A worked search through crystals of three elements for a given minimum direct gap

Here it is shown how one of 9 crystals of three elements can be found with a minimum direct gap within 0.10 eV of 1.33 eV. Each calculation is made with HSE06@PBE in GPAW 26.7.0 and covers a single candidate. The crystal structures used here had been relaxed beforehand with a different method, PBE.

Before the search is started, the mean atomic mass is known for every candidate, as shown below.

| candidate | structure | mean atomic mass (u) |
|---|---|---|
| Ag2BrCl | Imma | 82.77 |
| Y5GaN6 | P3m1 | 49.86 |
| LiAlO2 | P3m1 | 16.48 |
| Ga4InN5 | Imm2 | 46.37 |
| CaPbF4 | P4/mmm | 53.88 |
| ZnHg2Te3 | C2 | 141.56 |
| AlGa2As3 | Cm | 65.20 |
| LiGaO2 | P3m1 | 27.17 |
| TaNb3N4 | Pmm2 | 64.46 |

The choice of candidates can be guided by earlier results for crystals of three elements. In those, the minimum direct gap was mostly smaller when the mean atomic mass was higher.

The first candidate is CaPbF4, for which a minimum direct gap of 6.18 eV is obtained. This result is too high, so a crystal with a higher mean atomic mass is chosen next: ZnHg2Te3, whose mean atomic mass is 141.56 u. It gives 1.37 eV. Since the result is close enough to the target, 1.33 eV, this crystal is taken as the answer.